## Screening crystals of four elements for a chosen maximum zone-centre phonon frequency without LO shift

Our task is to find, among 17 crystals of four elements, a crystal whose maximum zone-centre phonon frequency without LO shift equals 184 cm⁻¹ within 20 cm⁻¹. Calculations with PET-MAD-S 1.6 in UPET are carried out for one candidate at a time. Earlier work has established the mean nearest-neighbour distance of all candidates. The values are as follows.

```
candidate,structure,mean nearest-neighbour distance (Å)
ZrTi2NbSi4,Pmm2,2.593
GeSnBi2Te5,Cm,2.941
Hf4TiC2N3,R3m,2.239
HfTaV2Si4,Pmmm,2.531
Sn4PbTe3S2,I4mm,2.904
ZrHf3Nb2N6,P3m1,2.228
TaWMo2As4,Pmm2,2.562
BaSrLi2Cl6,P4/mmm,2.596
ScIn2BN4,Pm,1.854
Ba3Zr3In2N2,P-4m2,2.604
Na2TiCrO6,P4/mmm,1.988
In2Cu2Se3S,C2,2.394
KSc2AgS4,P2/m,2.670
Mg2Zn3Te4S,Cm,2.559
Ba2Hf2P3F3,P-6m2,2.548
Y2PdPtBi2,R3m,2.884
Cu2ZnSnSe4,I-42m,2.441
```

Among crystals of four elements, a larger mean nearest-neighbour distance has mostly gone together with a lower maximum zone-centre phonon frequency without LO shift in earlier results. We use this tendency to choose among the candidates.

We begin with ZrTi2NbSi4, for which the calculation gives 392 cm⁻¹.

This is too high, so a crystal with a larger mean nearest-neighbour distance is taken next: Y2PdPtBi2, with a mean nearest-neighbour distance of 2.884 Å. It gives 179 cm⁻¹.

The result matches the target of 184 cm⁻¹ within the tolerance, so this is the crystal we were looking for.